A target effective electron mass among crystals of three elements

Here 11 crystals of three elements are searched for an effective electron mass of 0.13 mₑ, within 0.02 mₑ, with one candidate at a time calculated by LDA in Quantum ESPRESSO 7.5. For each candidate, earlier calculations give the band gap shown in the table.

| candidate | structure | band gap (eV) |
|---|---|---|
| MgZn2Se3 | P3m1 | 1.46 |
| Cs2ZnS2 | Ibam | 2.68 |
| YInN2 | P3m1 | 0.53 |
| ZrSiSe4 | I4_1/amd | 0.71 |
| Ca2PCl | R-3m | 1.09 |
| LiHO | P4/nmm | 4.23 |
| ScInN2 | P3m1 | 1.56 |
| CaTiO3 | Pnma | 2.43 |
| Ga3AlN4 | P3m1 | 2.52 |
| KYS2 | R-3m | 2.01 |
| MgSiO3 | R-3 | 6.42 |

Since earlier results for crystals of three elements show a larger band gap mostly going with a larger effective electron mass, the candidates are chosen accordingly. The first candidate is ZrSiSe4, and its effective electron mass comes out as 0.23 mₑ. Since the result is too high, the next candidate has a smaller band gap. This is YInN2, at 0.53 eV, and it gives 0.12 mₑ. Since this is within the tolerance of the target value, this crystal is the one that was looked for, found after two runs.